Calculations with PBEsol, performed in VASP, are used to determine the biaxial strain in the (110) plane at which MnFe2Ni5Pd4 (P4mm) attains a volume per atom of 11.944 Å³, within 0.020 Å³. The setting can take only the values -3.6, -2.4, -1.2 and 0 %, and no others are available for calculation.

A first calculation at 0 % gives a value of 12.267 Å³. At this stage the result was too high. It is known that stretching a crystal usually gives it more volume. Accordingly, the search moved to -2.4 %, where the calculated value was 11.947 Å³. As this is within the tolerance of the target value, no further runs were made. The search required two runs.